Finding the right pressure for a chosen density in TiAlSb2O6 (Pmm2)

The aim here is to find the pressure at which TiAlSb2O6 (Pmm2) has a density of 5.735 g/cm³, give or take 0.020 g/cm³, using calculations with PET-OMat-S in UPET 0.3.1. Any answer has to come from a short list, since runs are available at 0, 2.5, 5 and 7.5 GPa and nowhere in between.

A first calculation at 0 GPa comes out at 5.420 g/cm³. At this point the value is too low. It is well established that pressure raises the density, so 2.5 GPa is the sensible next step. It gives 5.577 g/cm³. A straight line through the last two runs reaches the target at about 5.0 GPa. The nearest available setting is 5 GPa, which gives 5.726 g/cm³. Close enough to the target of 5.735 g/cm³, that result ends the search.